**The defect formation energy of point defects in crystals that contain antimony: looking for a match**

The task is to find, among 15 point defects in crystals that contain antimony, one whose defect formation energy equals 2.7 eV to within 0.1 eV. Candidates are calculated one after another with PBE, using VASP 6.6.1.

Previous calculations have established the maximum shift of a host atom of all the candidates, which are summarised in the table below.

```
candidate    crystal structure                                                                       defect  max. shift of a host atom (Å)
PtSb                 NiAs type                                                 Pt vacancy, cell of 31 atoms                           0.20
BiSbAs2O10                 P-1                                          Sb-on-As antisite, cell of 28 atoms                           0.20
Sb3As                     R-3m       Sb vacancy, +1.5% biaxial strain in the (0001) plane, cell of 31 atoms                           0.31
LaBeSbO                 P4/nmm                                          Be-on-Sb antisite, cell of 32 atoms                           0.32
Sb2Se3                       –                            Se vacancy (site 2 of 3), sheet, cell of 29 atoms                           0.32
RuSb2                     Pnnm                                            Ru interstitial, cell of 25 atoms                           0.46
VSbC2                      R3m                                           Sb-on-V antisite, cell of 28 atoms                           0.20
Pd2BiSb                  P-6m2                                                 Sb vacancy, cell of 31 atoms                           0.17
Zr2Co2SbP                  R3m                    Co vacancy (next to 1 P, 3 Sb and 4 Zr), cell of 23 atoms                           0.17
LiSbTe2                   R-3m  Sb-on-Te antisite, −1% biaxial strain in the (0001) plane, cell of 28 atoms                           0.15
GaInSbP                   P3m1                                          In-on-Sb antisite, cell of 36 atoms                           0.24
Al3GaSb2P2               P-4m2                                          Al-on-Ga antisite, cell of 32 atoms                           0.01
Cu2Sb                   P4/nmm                                          Cu-on-Sb antisite, cell of 24 atoms                           0.14
In4SbAsP2                  R3m                                    P vacancy (site 2 of 2), cell of 31 atoms                           0.66
Sb2As2Te5Se                 Cm                                   Te vacancy (site 3 of 5), cell of 29 atoms                           0.60
```

For point defects in crystals that contain antimony, earlier work suggests a general tendency: where the maximum shift of a host atom is larger, the defect formation energy is mostly higher as well. The search makes use of this.

The first calculation, for the Sb vacancy in Pd2BiSb, yields 1.6 eV. With the value below the target, the Ru interstitial in RuSb2 is chosen for its larger maximum shift of a host atom of 0.46 Å. Its result is 2.7 eV. The result identifies this crystal as the one sought, which concludes the search.